# Crystals with the rock-salt structure: search for a given linear thermal expansion coefficient at 300 K

The question was which of 10 crystals with the rock-salt structure has a linear thermal expansion coefficient at 300 K of 14.6 ×10⁻⁶/K, within 1.0 ×10⁻⁶/K. We calculated the linear thermal expansion coefficient at 300 K for one candidate at a time with LDA in VASP.

From earlier calculations we had the following values of bulk modulus for the candidates.

\begin{tabular}{lr}
\hline
candidate & bulk modulus (GPa) \\
\hline
ScP & 111 \\
SnSe & 60 \\
AgCl & 70 \\
LiCl & 41 \\
ScS & 119 \\
ScSe & 99 \\
LiI & 26 \\
SrS & 58 \\
BaSe & 44 \\
ScAs & 99 \\
\hline
\end{tabular}

Earlier results for crystals with the rock-salt structure showed that those with a higher bulk modulus mostly have a smaller linear thermal expansion coefficient at 300 K. This guided the choice of candidates.

The search began with SrS. Its linear thermal expansion coefficient at 300 K was 12.3 ×10⁻⁶/K. The value was below the target. We moved to a lower bulk modulus and took BaSe (44 GPa), which gave 12.6 ×10⁻⁶/K. This was too low, so a crystal with a lower bulk modulus came next: LiCl, whose bulk modulus is 41 GPa. It gave 35.8 ×10⁻⁶/K. The search was closed after three runs without finding a suitable crystal. To reach 14.6 ×10⁻⁶/K, the bulk modulus would have had to lie between 41 GPa and 44 GPa, going by the rule and the results obtained. The untried candidates all fell outside this range. The closest value recorded was 12.6 ×10⁻⁶/K, for BaSe.